# Reaching a target volume per atom in AlGaIn6N8 (P3m1) by adjusting the biaxial strain in the (0001) plane

We want to find the biaxial strain in the (0001) plane at which AlGaIn6N8 (P3m1) has a volume per atom of 13.595 Å³, give or take 0.040 Å³. To find it, we run LDA calculations in VASP. The available settings are limited to -1.5, 0, +1.5 and +3 %.

Starting at 0 %, the result is 13.868 Å³.

Our current value is too high, and stretching a crystal usually gives it more volume. The search therefore moves to −1.5 %, which gives 13.598 Å³.

The result falls within the tolerance, so the search is finished after two runs.